Our target is a uniaxial stress of −0.55 GPa for TiSiN2O (Cc), within 0.10 GPa, and the setting to vary is the strain along [001] under uniaxial stress. Each run is a SevenNet-0 calculation in SevenNet 0.13.0. Any answer has to come from a short list, since runs are available at -1, -0.5, +0.5 and +1 % and nowhere in between.

The opening run is made at −1 % and returns −1.17 GPa.

Because more stretching needs more tensile stress, a value that is too low points towards +0.5 %. Running that setting yields 0.61 GPa.

A linear estimate from the last two runs points to roughly −0.48 %, so the next run is at −0.5 %, the nearest available, giving −0.60 GPa.

That is within the tolerance, so the search stops here.

The table that follows brings together every run mentioned so far, in the order in which it was made.

| strain (%) | uniaxial stress (GPa) |
|---|---|
| −1 | −1.17 |
| 0.5 | 0.61 |
| −0.5 | −0.60 |